### Search among crystals of space group R3m that contain nitrogen for a given band gap

Question: which of 11 crystals of space group R3m that contain nitrogen has a band gap of 1.37 eV, within 0.10 eV? The band gap is calculated with PBE in VASP, one candidate at a time. Lattice parameters and atomic positions come from an earlier relaxation with PBEsol. For all candidates the mean atomic mass is available in advance, as listed below.

```
candidate,mean atomic mass (u)
InSbAsN,81
B4As2PN,30
ScB4N5,16
ScBN2,21
Zr2Hf3Si4N,84
ScGaN2,36
ScAlN2,25
AlGa6As4N3,56
InBN2,38
SiGe4SnN8,39
BSbN2,40
```

Earlier results for crystals of space group R3m that contain nitrogen show that those with a higher mean atomic mass mostly have a smaller band gap. This guides the choice of candidates.

Starting with AlGa6As4N3 gives 0.00 eV.

Too low. Moving to a lower mean atomic mass, B4As2PN (30 u) is calculated next and gives 0.00 eV.

Since the result falls short of the target, the search turns to ScB4N5, whose mean atomic mass is lower, at 16 u. Its result is 1.37 eV.

With a deviation from 1.37 eV inside the tolerance, this crystal is the one sought.